### A crystal with a chosen elastic constant C33 among crystals that contain silicon

To identify which of 9 crystals that contain silicon has an elastic constant C33 of 509.1 GPa within 20.0 GPa, we calculate the candidates one at a time with MACE-MPA-0+D3(BJ) in MACE 0.3.16.

Earlier calculations provide the volume per atom for every candidate, as the following table shows.

| candidate | volume per atom (Å³) |
|---|---|
| ScTaSi2O8 (I-4m2) | 10.6 |
| SiC5N8 (R-3m) | 6.6 |
| Si7SnC8 (P3m1) | 11.0 |
| Li2HgSiTe4 (I-42m) | 29.5 |
| ZnSiN2 (R3m) | 10.6 |
| LaTaSiGeO8 (I-4m2) | 12.3 |
| SiS2 (P4_2/nmc) | 20.4 |
| Ba2SiGeN4 (I-4) | 15.0 |
| SiGeN2 (P3m1) | 12.9 |

The choice follows a trend from earlier results for crystals that contain silicon: those with a larger volume per atom mostly show a lower elastic constant C33. The first candidate, Li2HgSiTe4, gives 36.9 GPa. Since the result is too low, the next candidate has a smaller volume per atom. For Ba2SiGeN4 (15.0 Å³), we obtain 114.4 GPa. The value falls short of the target, and we choose SiC5N8, whose volume per atom is smaller at 6.6 Å³. It gives 518.2 GPa. This crystal meets the requirement, and no further candidates need checking.